For Si2SnO6 (C2), the pressure is varied until the volume per atom comes within 0.090 Å³ of 13.849 Å³. All runs use PBE in CP2K 2026.2. The settings that can be computed are 0, 1.5, 3 and 6 GPa.

Starting at 0 GPa gives a value of 14.458 Å³.

The value so far is too high. It is known that pressure lowers the volume per atom. The next setting is therefore 1.5 GPa. It gives 13.852 Å³. That is within the allowed distance from 13.849 Å³. The search is complete.